The aim is to find, among 10 crystals of three elements, one whose Young's modulus is 217.62 GPa to within 8.00 GPa. Each candidate is calculated in turn with PET-MAD-S 1.6, using UPET 0.3.1. For each candidate, the volume per atom from earlier calculations is as follows.

| candidate | volume per atom (Å³) |
|---|---|
| TiAl4Cu (I4/mmm) | 18.38 |
| HfTi2N3 (I4/mmm) | 10.38 |
| ZnSiN2 (P2_1/c) | 10.82 |
| ZrIn3N4 (Pm-3m) | 12.61 |
| Ge5Te4S (Cm) | 26.69 |
| ScAuSn (half-Heusler) | 22.49 |
| Ca3PbF8 (Pm-3m) | 14.47 |
| Mg3CdO4 (Pm-3m) | 10.57 |
| SrTiO3 (cubic perovskite) | 11.92 |
| Ru2AsP (Pmn2_1) | 14.37 |

Past results for crystals of three elements point the way: a larger volume per atom has mostly come with a lower Young's modulus, and the choice follows from that.

1. We start with Ca3PbF8, which gives a Young's modulus of 97.34 GPa.
2. That is too low, so a crystal with a smaller volume per atom is next: HfTi2N3, whose volume per atom is 10.38 Å³. It gives 365.76 GPa.
3. A linear estimate based on the last two results gives a volume per atom of roughly 12.64 Å³. Among those left, ZrIn3N4 is closest at 12.61 Å³. Its result is 270.68 GPa.
4. From a straight line through the last two results, the target lies at a volume per atom of about 13.85 Å³. The best match left is Ru2AsP, with 14.37 Å³, and it gives 219.10 GPa.

This is the crystal we were looking for, so the search stops here.